We want to find the pressure at which TaAl2 (P6_222) has a change in volume per atom of -8.57 %, to within 0.40 %. The calculations are done with PBEsol in the unnamed plane-wave code. The runs can only be carried out at the following settings: 4, 8, 12 and 16 GPa.

We begin with 16 GPa, which yields -9.30 %.

Because the opening run was made at an extreme setting and already gave a value that is too low, the search can only move in one direction. We continue with 8 GPa, which yields -5.20 %.

Since the results at 8 GPa and 16 GPa bracket the target, the next run is at 12 GPa, in between. Result: -7.36 %.

The search ends without a match. The settings 12 GPa and 16 GPa are neighbours, and the target of -8.57 % lies between their results, but neither result is within the tolerance. The closer of the two is 16 GPa, with -9.30 %. A straight line between the two results reaches the target at about 14.5 GPa.